**Finding the pressure that gives Ti2PdPtSi4 (Pm) a chosen volume per atom**

At which pressure does the volume per atom of Ti2PdPtSi4 (Pm) come to 13.7 Å³, within 0.1 Å³? We determine this with MACE-MPA-0 in MACE 0.3.16. Calculations are possible at 0, 2.5, 5, 7.5 and 10 GPa and at no intermediate or further settings.

The search begins at 0 GPa, where the result is 14.6 Å³.

The current result is too high. It is known that pressure lowers the volume per atom. The search accordingly steps to 5 GPa, where the value becomes 14.1 Å³.

Drawing a straight line through the last two results, we expect the target at about 9.0 GPa. The nearest setting, 10 GPa, yields 13.7 Å³.

This is close enough to the target of 13.7 Å³, which ends the search after three runs.